For W4Se7S (Cm), we seek the biaxial strain in the (001) plane that yields a density of 10.17 g/cm³ to within 0.02 g/cm³, by means of PET-OMAD-S+D3(BJ) calculations in UPET. The search is restricted to the discrete settings -3, -2, -1 and 0 %.

The first calculation, at 0 %, gives 9.85 g/cm³.

The present value is too low. Because stretching a crystal usually lowers its density, the appropriate next setting is -2 %, and this yields 10.17 g/cm³.

The result agrees with 10.17 g/cm³ to within the tolerance, so the search ends here, after two runs in total.